Let us find the shear strain between [1-100] and [11-20] at which Al4TeSe2S (P3m1) reaches a band gap of 0.727 eV, to within 0.010 eV. We try settings one at a time, calculating each with VASP 6.6.1 at the r2SCAN+D4 level. Before these calculations, the crystal structures had been relaxed with PBE+D3(BJ). Keep in mind that results can be obtained for 0, +0.75, +1.5 and +2.25 % only, so those are the settings we can check.

The first run, at 0 %, gives 0.858 eV. We began at one end of the range and got a value above the target. The search can only continue in one direction now. Trying +1.5 % gives 0.723 eV. This is within the tolerance, so the search ends here. To hit 0.727 eV exactly, interpolation between the runs suggests a setting of about +1.456 %.